# Share of Na replaced by Li needed for a chosen mean nearest-neighbour distance in Na4AgBr2Cl3 (Immm)

The aim here is to find the share of Na replaced by Li at which Na4AgBr2Cl3 (Immm) has a mean nearest-neighbour distance of 2.75 Å, give or take 0.01 Å. Each run uses PBEsol in VASP 6.6.1. Runs can be done only at 0, 25, 50, 75 and 100 %, and at no other settings.

First up is 50 %, giving 2.68 Å.

The value is too low so far. One run is not enough to tell which direction helps, so we try 0 % next, which gives 2.78 Å.

Drawing a straight line through the last two results puts the target near 15 %. We run the nearest available setting, 25 %, and get 2.75 Å.

That is within tolerance of the target, so the search stops here after three runs.

For reference, the runs described so far are collected below in the order in which they were made.

| share replaced (%) | mean nearest-neighbour distance (Å) |
|---|---|
| 50 | 2.68 |
| 0 | 2.78 |
| 25 | 2.75 |